# MnFe4Co2 (Fmm2): setting the volume per atom by biaxial strain in the (001) plane

For MnFe4Co2 (Fmm2), runs with PBE in Quantum ESPRESSO search for the biaxial strain in the (001) plane that brings the volume per atom to 11.51 Å³, within 0.02 Å³. At settings other than -0.8, 0, +0.8 and +1.6 %, no runs can be done.

With 0 % as the starting point, the value is 11.38 Å³. It is known that stretching a crystal usually gives it more volume. With the current value too low, that points to +0.8 %, and the run there gives 11.50 Å³. The target of 11.51 Å³ is met within the tolerance, and the search is complete after two runs.